A crystal with the wanted volume per atom, picked from crystals of three elements

Task: among 9 crystals of three elements, find one with a volume per atom of 14.74 Å³ to within 0.20 Å³. Candidates are calculated one after another with PBE in VASP.

We already have the mean atomic mass for all candidates, listed here:

```
candidate	structure	mean atomic mass (u)
Cr2Ge3As4	P6_3/mmc	69.06
HoNi4P2	P4_2/mnm	65.95
Na4PtO4	I4/m	39.00
FeCoB2	P2_1/m	34.10
NiAgPt2	P4/mmm	139.18
Al4CoNi	I422	37.59
Zr4Ni7Ge6	Im-3m	71.27
Ru3WO8	Cmmm	51.25
CsTe2O6	Fd-3m	53.79
```

In earlier results for crystals of three elements, those with a higher mean atomic mass mostly showed a larger volume per atom. So we lean on the mean atomic mass when choosing.

The first run is FeCoB2, giving 7.85 Å³. Below target. Next is Zr4Ni7Ge6, with a higher mean atomic mass (71.27 u). Result: 14.81 Å³. This is the crystal we were looking for, found after two runs.